Which of 9 crystals that contain magnesium has a band gap of 2.456 eV, within 0.080 eV? The band gap is calculated for one candidate at a time with LDA+U in VASP 6.6.1. All calculations start from structures that had been relaxed with r2SCAN. Known values of mean atomic mass for the candidates:

<table>
<tr><th>candidate</th><th>structure</th><th>mean atomic mass (u)</th></tr>
<tr><td>MgZnTeSe</td><td>Cc</td><td>74</td></tr>
<tr><td>MgZn4S5</td><td>R3m</td><td>45</td></tr>
<tr><td>SrMgO2</td><td>Cmcm</td><td>36</td></tr>
<tr><td>MgZn2CdO4</td><td>R3m</td><td>41</td></tr>
<tr><td>Mg2SiGeO6</td><td>C2/m</td><td>25</td></tr>
<tr><td>MgTiO3</td><td>R-3</td><td>24</td></tr>
<tr><td>Mg2CdWO6</td><td>Imm2</td><td>44</td></tr>
<tr><td>Mg2GeSnO6</td><td>C2/m</td><td>34</td></tr>
<tr><td>MgZnO2</td><td>R-3m</td><td>30</td></tr>
</table>

Earlier results for crystals that contain magnesium show that a higher mean atomic mass mostly goes with a smaller band gap. This guides the choice of candidates. Mg2CdWO6 is calculated first. It gives 1.717 eV. The value falls short. Moving to a lower mean atomic mass, the next candidate is Mg2GeSnO6 (34 u). It gives 2.411 eV. The crystal meets the target. No further candidates are needed.